Target: a density of 5.647 g/cm³ for AlAgTe2 (P3m1), within 0.080 g/cm³, to be reached by adjusting the share of Ag replaced by Li. Runs use PET-OMAD-S in UPET 0.3.1. Runs are possible only at 0, 33.3, 66.7 and 100 %.

Starting at 100 %: 4.623 g/cm³. 66.7 % comes next, because the first run, made at an extreme setting, gave too low a value and left settings on one side only. Result: 5.133 g/cm³. Following a straight line through the last two runs, about 33 % should hit the target. At 33.3 %, the nearest setting available, the result is 5.654 g/cm³. This is within the tolerance, so the search ends.

Full run list, in order:

| share replaced (%) | density (g/cm³) |
|---|---|
| 100 | 4.623 |
| 66.7 | 5.133 |
| 33.3 | 5.654 |